The goal is a Young's modulus of 103.1 GPa, within 4.0 GPa, among 9 crystals of space group P3m1. The candidates are calculated one by one with PET-MAD-S 1.6 in UPET 0.3.1.

We start from the volume per atom of each candidate, which earlier calculations provide, as shown in the following table.

```
candidate    volume per atom (Å³)
Al2Ga4As3N3                  16.3
In3Sb2P                      31.7
Al2SbAs                      26.2
GeSnPb2                      35.3
MgZnPbS3                     19.9
GaIn2N3                      14.2
SiPb3                        35.7
AlGaIn2Sb4                   32.1
Al3AsP2                      21.3
```

To pick candidates, we rely on what earlier results for crystals of space group P3m1 show: those with a larger volume per atom mostly have a lower Young's modulus. The search begins with GaIn2N3, at 168.2 GPa. That is too high, so a crystal with a larger volume per atom is next: Al2SbAs, whose volume per atom is 26.2 Å³. It gives 81.3 GPa. A straight line through the last two results puts the target at a volume per atom of about 23.2 Å³. Of the remaining candidates, Al3AsP2 comes nearest with 21.3 Å³, and it gives 112.2 GPa. The search ends here without a match. Going by the results so far and the rule that guided the search, the crystal we are after should have a volume per atom between 21.3 Å³ and 26.2 Å³, but none of the candidates we have not yet tried falls in that range. The closest result came from Al3AsP2, at 112.2 GPa.